The aim is to find, among 8 crystals that contain zinc, one with a maximum zone-centre phonon frequency without LO shift of 294 cm⁻¹, within 20 cm⁻¹. Candidates are calculated one by one with PET-MAD-S 1.6 in UPET.

The mean nearest-neighbour distance of each candidate is known from previous calculations:

```
candidate,structure,mean nearest-neighbour distance (Å)
MgZnO2,P-3m1,2.110
ZnAl4Cu,I422,2.543
Zn2CdHgS4,P3m1,2.410
ZnPb2Se3,P-3m1,2.896
Zn3Cd3Se2C2,Cmm2,2.253
ZnPbP2,P-4m2,2.445
HgZnTe2,R3m,2.696
YZnAgP2,P3m1,2.578
```

The choice follows a trend seen in earlier results for crystals that contain zinc: where the mean nearest-neighbour distance is larger, the maximum zone-centre phonon frequency without LO shift is mostly lower. The search starts with ZnPb2Se3, which gives 168 cm⁻¹. Too low. The next choice is HgZnTe2, whose mean nearest-neighbour distance is smaller at 2.696 Å. It yields 173 cm⁻¹. The value is below the target, so ZnAl4Cu comes next. Its mean nearest-neighbour distance, 2.543 Å, is smaller, and its result is 330 cm⁻¹. Joining the last two results by a straight line, the target corresponds to a mean nearest-neighbour distance near 2.578 Å. Next is YZnAgP2, at 2.578 Å, giving 306 cm⁻¹. This is the crystal that was looked for, after four runs.